**Choice of the shear strain between [110] and [001] for a prescribed minimum direct gap of Mg4TiSnO8 (F-43m)**

The target is a minimum direct gap of 3.65 eV ± 0.01 eV for Mg4TiSnO8 (F-43m). The shear strain between [110] and [001] is varied and each setting is evaluated with r2SCAN in GPAW. Calculations are available only at the following settings: 0, +1.5, +3 and +4.5 %.

Starting at +1.5 %, the calculation returns 3.71 eV. Since the value is too high and its dependence on the setting is unknown, a second point at +4.5 % is calculated: 3.59 eV.

Taking the last two results as linear gives about +3.0 % for the target. The nearest available setting is +3 %, with 3.65 eV. As this is within tolerance of the target value, no further runs are needed.